For Al3NiRu (I4mm), we look for the pressure that brings the density to 6.15 g/cm³, within 0.01 g/cm³. The runs are done with PBE in VASP 6.6.1. Runs can only be done at 0, 2.5, 5 and 7.5 GPa. Nothing in between is available.

The search begins at 0 GPa, with a result of 5.97 g/cm³. The value so far is too low. Since pressure raises the density, the next run moves to 2.5 GPa, which gives 6.07 g/cm³. The linear estimate from the last two runs puts the target near 4.5 GPa. We run at 5 GPa, the closest setting, and obtain 6.15 g/cm³. That is close enough to the target of 6.15 g/cm³, so the search stops here after three runs.

All runs from this section appear below in the order of calculation.

```
pressure (GPa)  density (g/cm³)
0                          5.97
2.5                        6.07
5                          6.15
```